**Screening crystals that contain bismuth for a target mean nearest-neighbour distance**

Which of 17 crystals that contain bismuth has a mean nearest-neighbour distance of 2.489 Å? A deviation of up to 0.050 Å is accepted. The mean nearest-neighbour distance is computed with PBEsol in GPAW, for one crystal after another.

For all candidates, the mean atomic mass is known in advance. It is listed in the following table.

```
candidate          structure  mean atomic mass (u)
Mn2CuBiSe4                Cm                    87
KNa2Bi               Heusler                    74
K2CuBiF6              P4/mmm                    46
NaYBi6                P4/mmm                   171
BaBiBrO2                I4mm                    92
Al2In2Bi3P              Pmm2                   118
BiO2                P4_2/mnm                    80
Li2ScBiS4               C2/m                    50
Bi2O3                   Pccn                    93
BiTe3                    R3m                   148
LuAl2BiO6             P4/mmm                    53
BiFeO3      cubic perovskite                    63
PtBi2                 I4/mmm                   204
TlAuBi2               P4/mmm                   205
AgBi               rock salt                   158
Al2AuBi2                C2/c                   134
BiSbTe                  P3m1                   153
```

For crystals that contain bismuth, earlier results show a trend. Where the mean atomic mass is higher, the mean nearest-neighbour distance is mostly larger. The choice of candidates follows this trend. The first calculation is for PtBi2. The mean nearest-neighbour distance is 2.956 Å. Since the value is too high, the next crystal needs a lower mean atomic mass. BiSbTe has a mean atomic mass of 153 u. Its calculated value is 3.029 Å. The rule of thumb fails for BiSbTe, whose result moved away from the target. This shows that the mean atomic mass does not explain everything. The search proceeds. Since the value is too high, the next crystal needs a lower mean atomic mass. BaBiBrO2 has a mean atomic mass of 92 u. Its calculated value is 2.541 Å. The linear estimate through the last two points is a mean atomic mass of about 86 u. No remaining candidate matches it exactly. Mn2CuBiSe4 is nearest, at 87 u, and gives 2.457 Å. This crystal meets the tolerance. The search among candidates is complete.